Among crystals of space group Fmm2 that contain nitrogen, a crystal with the wanted density

The question for this entry: which of 16 crystals of space group Fmm2 that contain nitrogen has a density of 16.3 g/cm³, within 0.4 g/cm³? We calculate the density with PBEsol in VASP, one candidate at a time. The table below lists the mean atomic mass of each candidate, which is already known.

```
candidate,mean atomic mass (u)
Al2B2PN3,19
Al3GaAs2N2,41
Rb2Ti2Ag2PN3,56
Nb2CrWN4,60
Al2Ga2AsN3,39
Ta4C3N,97
Hf3Nb5N8,70
Ta2W2C3N,97
TaNb7N8,59
Rb2Ti2Cu2PN3,47
Rb2Ti2Au2PN3,73
TaW7N8,99
TaV7N8,41
GaIn3As2N2,74
Ga2In2AsN3,61
Cs2Zr2Au2PN3,92
```

A useful guide for crystals of space group Fmm2 that contain nitrogen: in earlier results, a higher mean atomic mass mostly came with a higher density. We choose candidates with this in mind. The first candidate is Cs2Zr2Au2PN3. Its density comes out as 5.8 g/cm³. That is too low, so next we take a crystal with a higher mean atomic mass: TaW7N8, whose mean atomic mass is 99 u. It gives 16.1 g/cm³. The result lies within the tolerance, so this crystal is the one we wanted.